## Searching crystals that contain lithium for a given minimum direct gap

We search 11 crystals that contain lithium for a minimum direct gap of 2.4 eV, within 0.2 eV, calculating one candidate after another with PBEsol in VASP 6.6.1.

The table shows the mean nearest-neighbour distance of every candidate, taken from earlier calculations.

```
candidate   structure  mean nearest-neighbour distance (Å)
Li2TaNbO6        C2/m                                1.976
CaLi2SiO4       I-42m                                1.817
KLiO2        P6_3/mmc                                2.036
Li2YTe2F         Cmmm                                2.601
Li2Si2O5         Ccc2                                1.687
LiScS2           R-3m                                2.573
KLiMoO4            Cm                                1.904
BaLi4Se2I2     P4/mmm                                2.730
LiAl2AgO4       P-6m2                                1.877
Li2Ga2TeS3         C2                                2.357
LiZnPTe4          I-4                                2.530
```

In earlier results for crystals that contain lithium, the minimum direct gap was mostly smaller where the mean nearest-neighbour distance was larger. This tells us which candidate to try next.

Starting with Li2TaNbO6, we get 3.8 eV. Above the target, so a larger mean nearest-neighbour distance is next: Li2Ga2TeS3 with 2.357 Å. Result: 2.5 eV. The search stops with this crystal, since it is the one we were looking for.